### Finding the pressure that sets the lattice parameter a of NbWMo2Se8 (P3m1)

Question: at which pressure does the lattice parameter a of NbWMo2Se8 (P3m1) reach 3.252 Å, within 0.006 Å? We answer this with GFN1-xTB calculations in tblite. Runs are only possible at 0, 2, 4, 6 and 8 GPa.

Run 1 is at 0 GPa and gives 3.328 Å. The last result is too high. The relevant physics is that pressure usually shortens the lattice parameters. 2 GPa lies on the side this suggests. Its result is 3.293 Å. A straight line through the last two points hits the target near 4.3 GPa. Running at 4 GPa, the closest setting, gives 3.263 Å. The direction was right, but the step was too small. The next run is at 8 GPa, and it gives 3.209 Å. The target lies between the results at 4 GPa and 8 GPa. So the next run is at 6 GPa, between them. It gives 3.235 Å. 4 GPa and 6 GPa are neighbours among the available settings. Their results bracket the target of 3.252 Å. Neither result is close enough. The better of the two is 4 GPa, which gives 3.263 Å. On a straight line between them, the target would sit at about 4.8 GPa.

The table below lists every run described above, in the order it was made.

```
pressure (GPa)  a (Å)
0               3.328
2               3.293
4               3.263
8               3.209
6               3.235
```